Search among crystals that contain tantalum for a set formation energy

There are 11 crystals that contain tantalum. We need one with a formation energy of −2.2221 eV/atom within 0.1000 eV/atom. Each candidate is run separately with PBE in Quantum ESPRESSO 7.5. The candidates and their volume per atom, as found in earlier calculations, are as follows.

```
candidate          volume per atom (Å³)
ScZrTaV (Pmm2)                   19.232
Sc2TaNbO8 (P2)                   11.857
TaAl4Co (R-3m)                   16.802
TiTa4NbC6 (Cm)                   11.057
YTaPb2O6 (P4/mmm)                15.002
TaGe2Sn (P3m1)                   27.865
Ta4NbC5 (R-3m)                   11.212
TaSi3Ge4 (P-43m)                 23.269
Li2TaNbSe6 (R3)                  22.294
TaAu7 (Im-3m)                    17.945
NaLiTa2S6 (R3)                   20.606
```

For crystals that contain tantalum, earlier results show a trend: those with a larger volume per atom mostly have a higher formation energy. The search uses this.

We start with Li2TaNbSe6. Result: −0.7563 eV/atom.

Too high. Next is a crystal with a smaller volume per atom: YTaPb2O6, at 15.002 Å³. It gives −2.1996 eV/atom.

This crystal fits the target −2.2221 eV/atom. The search ends here, after two runs.